We looked for a crystal among 11 aluminium vacancies whose defect formation energy is 2.02 eV, with a tolerance of 0.50 eV. Each candidate was calculated in turn with r2SCAN in the unnamed code.

For each candidate, the outward shift of the neighbours is known from previous calculations:

```
candidate   crystal structure                                                defect  mean outward shift of neighbours (Å)
Y2AlSi2                  Immm                          Al vacancy, cell of 34 atoms                                -0.040
Ga3AlN4                  P3m1                          Al vacancy, cell of 31 atoms                                 0.236
MnAl2O4                spinel                          Al vacancy, cell of 27 atoms                                 0.249
AlIr                CsCl type                          Al vacancy, cell of 63 atoms                                 0.016
ScAlN2                   C2/m            Al vacancy (site 2 of 2), cell of 23 atoms                                 0.154
AlGaO3                    R32                          Al vacancy, cell of 39 atoms                                 0.176
ScAlO3                    R3c                          Al vacancy, cell of 39 atoms                                 0.188
Al2Ga2SnO8               C2/m                          Al vacancy, cell of 38 atoms                                 0.150
Al6GaP7                    Cm            Al vacancy (site 5 of 6), cell of 41 atoms                                 0.006
AlGa                       Pm  Al vacancy (next to 8 Al and 4 Ga), cell of 31 atoms                                -0.059
TiAl2Ag                P4/mmm                          Al vacancy, cell of 31 atoms                                -0.012
```

Among aluminium vacancies, earlier results show that a higher defect formation energy is mostly found where the outward shift of the neighbours is larger. This guided our choice.

1. For the Al vacancy in MnAl2O4, our first candidate, we get a defect formation energy of 8.12 eV.
2. The value is above the target, so we picked the Al vacancy in Al2Ga2SnO8, which has a smaller outward shift of the neighbours (0.150 Å). Its result is 13.13 eV.
3. This goes against the rule of thumb: the Al vacancy in Al2Ga2SnO8 takes us further from the target. Clearly the outward shift of the neighbours does not decide everything, so we continued. A crystal with a smaller outward shift of the neighbours was required, since the result was too high. For the Al vacancy in AlGa, with -0.059 Å, the calculation yielded 0.45 eV.
4. Following a straight line through the last two points, the target should be at an outward shift of the neighbours of roughly -0.033 Å. The Al vacancy in Y2AlSi2 (-0.040 Å) is the closest remaining candidate, and it gives 2.03 eV.

This crystal fits the target of 2.02 eV, and the search ends after four runs.